SiSnC2 (R3m): finding the share of Sn replaced by Ge that gives a target mean nearest-neighbour distance

To find the share of Sn replaced by Ge at which SiSnC2 (R3m) has a mean nearest-neighbour distance of 1.9038 Å, within 0.0020 Å, a series of PBEsol calculations was run in VASP 6.6.1. Only the settings 0, 25, 50, 75 and 100 % were available for the runs.

Starting from 0 %, the first result is 1.9495 Å. The opening run sat at one end of the available settings, and the value it produced was too high. The remaining candidates all lie on one side, so 25 % comes next. Its result is 1.9357 Å. From the last two runs, a linear estimate puts the target at about 83 %. The closest setting available is 75 %, and there the result is 1.9144 Å. A linear estimate from the last two results places the target near 100 %, so the next run is at 100 %, the closest available setting. It yields 1.9049 Å. The value is close enough to the target, and the search ends after four runs.